The target is a mean nearest-neighbour distance of 2.3056 Å for WS3 (P6/mmm), within 0.0020 Å. The setting to vary is the pressure. Each run uses GFN1-xTB in tblite 0.8.0. The choice of setting is limited to 0, 2, 4 and 6 GPa.

We begin at 0 GPa and get 2.3350 Å.

At this point the value is too high. The next setting follows from a known fact: pressure usually brings the atoms closer together. So we take 4 GPa. This gives 2.3066 Å. This is within the tolerance. The search ends.